# Search among crystals with the zinc-blende structure for a target density

This search looked among 10 crystals with the zinc-blende structure for one with a density of 4.08 g/cm³, within 0.20 g/cm³, calculating one candidate after another with optPBE-vdW in VASP.

Each candidate's mean atomic mass, known beforehand, is given in the table below.

```json
[
  {"candidate": "HgTe", "mean atomic mass (u)": 164},
  {"candidate": "GaP", "mean atomic mass (u)": 50},
  {"candidate": "HgSe", "mean atomic mass (u)": 140},
  {"candidate": "GaF", "mean atomic mass (u)": 44},
  {"candidate": "GaSb", "mean atomic mass (u)": 96},
  {"candidate": "SiC", "mean atomic mass (u)": 20},
  {"candidate": "HgS", "mean atomic mass (u)": 116},
  {"candidate": "InP", "mean atomic mass (u)": 73},
  {"candidate": "BAs", "mean atomic mass (u)": 43},
  {"candidate": "GaAs", "mean atomic mass (u)": 72}
]
```

The choice was guided by earlier results for crystals with the zinc-blende structure, in which a higher mean atomic mass mostly went with a higher density.

1. For SiC, the first candidate, the density came out as 3.15 g/cm³.
2. Since the value fell short of the target, GaP, with its higher mean atomic mass of 50 u, was taken next, giving 3.97 g/cm³.

Its result matched 4.08 g/cm³ within the tolerance, which made it the crystal looked for.